At which pressure does the lattice parameter c of CuO2 (Cmcm) come to 3.7742 Å, within 0.0020 Å? I answered this with calculations using LDA in SIESTA. Only 0, 5, 10 and 20 GPa can be used as settings.

At 0 GPa, the first calculation yields 3.7586 Å. The value from the first run, taken at an end of the range, was too low. The settings left to try all lie on the same side of it. Of these, 5 GPa is next, with a result of 3.7747 Å. This falls within the tolerance, which ends the search after two runs. Interpolated between the calculated points, the setting for exactly 3.7742 Å is roughly 4.84 GPa.